## Picking one of the crystals of space group P-4m2 by its band gap

The question was which of 13 crystals of space group P-4m2 had a band gap of 0.7 eV, within 0.1 eV. We calculated the band gap one candidate at a time, with PBE in FLEUR MaX-R8.1. The crystal structures had been relaxed with PBEsol before these calculations. We already had the mean atomic mass of all candidates. Here it is.

| candidate | mean atomic mass (u) |
|---|---|
| Ga2SbAs | 84.0 |
| ScTaO4 | 48.3 |
| NiAg4AuSn2 | 115.6 |
| ScZnInC2 | 49.8 |
| Si2GeSn | 61.9 |
| AlInP2 | 50.9 |
| GeSiC2 | 31.2 |
| HfTiO4 | 48.4 |
| HfSnN2F2 | 60.5 |
| MgCoTe2 | 84.6 |
| CaCdO2 | 46.1 |
| MgMnTe2 | 83.6 |
| In4SbAsP2 | 89.7 |

We relied on a trend seen in crystals of space group P-4m2. Where the mean atomic mass was higher, the band gap was mostly smaller. The next candidate was picked on that basis.

The first candidate was AlInP2. Its band gap came out as 1.6 eV. That was too high. So a crystal with a higher mean atomic mass came next: MgMnTe2, with 83.6 u. It gave 0.7 eV. This was the crystal we were looking for. The search stopped.